## Search among crystals of space group P3m1 for a given effective electron mass

Among 8 crystals of space group P3m1, one with an effective electron mass of 0.628 mₑ, within 0.020 mₑ, is to be found. Candidates are calculated one at a time with revTPSS in VASP 6.6.1. A separate r2SCAN relaxation preceded these calculations. Values of minimum direct gap from earlier calculations are given for each candidate in the table below.

```
candidate    minimum direct gap (eV)
WSi2GeO8                         2.6
Cd4Pb2Se3S3                      1.5
Zn2Cd4Se3S3                      0.9
ZnPb2Te2Se                       1.0
Si2GeSnO8                        3.4
ZrSiC2                           0.3
Mg2Cd4Se3S3                      1.3
Si2GePbO8                        1.6
```

Among crystals of space group P3m1, a larger minimum direct gap has mostly gone with a larger effective electron mass in earlier results. The choice is guided by this. The first candidate is Zn2Cd4Se3S3, with an effective electron mass of 0.114 mₑ. The value lies below the target. A larger minimum direct gap is therefore sought, and Cd4Pb2Se3S3, at 1.5 eV, gives 0.327 mₑ. A linear estimate from the last two results places the target near a minimum direct gap of 2.3 eV. The closest remaining candidate, WSi2GeO8 at 2.6 eV, gives 1.690 mₑ. A straight line through the last two results puts the target at a minimum direct gap of about 1.7 eV. Of those left, Si2GePbO8 comes nearest (1.6 eV) and gives 0.636 mₑ. This crystal is the one sought, and the search ends.